Calculations with PBEsol+SOC in GPAW were run on 14 crystals of three elements, one at a time, to find one whose minimum direct gap reached 2.97 eV within 0.10 eV. Geometry: relaxed with r2SCAN prior to the calculations recorded here. Candidates, with their mean atomic mass already known:

\begin{tabular}{lrr}
\hline
candidate & structure & mean atomic mass (u) \\
\hline
AlAgS2 & I-42d & 49.74 \\
YGaN2 & P3m1 & 46.66 \\
Ga4As3P & Amm2 & 66.83 \\
K3AuO & Pm-3m & 66.05 \\
TiSn3S8 & R-3m & 55.04 \\
YAgTe2 & P-42\_1m & 112.99 \\
K3IO & Pm-3m & 52.04 \\
ScInS2 & R-3m & 55.97 \\
SrCa2S3 & P-3m1 & 43.99 \\
GaBAs2 & R3m & 57.59 \\
TaIrGe & half-Heusler & 148.60 \\
BaTiO3 & Amm2 & 46.64 \\
Cs3NaH4 & Pmmm & 53.22 \\
LiGaO2 & P6\_3/mmc & 27.17 \\
\hline
\end{tabular}

The next candidate was chosen using earlier results for crystals of three elements, in which a higher mean atomic mass mostly came with a smaller minimum direct gap.

First candidate: YGaN2. Its minimum direct gap came out as 1.07 eV.

The last result was below the target. Next was SrCa2S3, chosen for its lower mean atomic mass of 43.99 u, and it gave 2.95 eV.

That matched the target of 2.97 eV within the tolerance, and the search among crystals stopped here.